**Setting the volume per atom of Si4Ge5Sn (R3m) through the strain along [0001] under uniaxial stress**

At what strain along [0001] under uniaxial stress does Si4Ge5Sn (R3m) reach a volume per atom of 22.588 Å³, to within 0.020 Å³? I run PET-OMAD-S calculations in UPET to answer that. The available runs cover -1.6, -0.8, 0, +0.8 and +1.6 %, with nothing in between.

At 0 %, the first run comes out at 22.545 Å³.
The value so far is too low. Since stretching a crystal usually gives it more volume, I move to +1.6 %, which gives 22.768 Å³.
Since the runs at 0 % and +1.6 % bracket the target, I run +0.8 % in between and get 22.666 Å³.
Although 22.588 Å³ falls between the results for the neighbouring settings 0 % and +0.8 %, neither of them comes within the tolerance, so the search ends without a match. Of the two, 0 % comes closest with 22.545 Å³, and interpolating linearly between them puts the target near +0.28 %.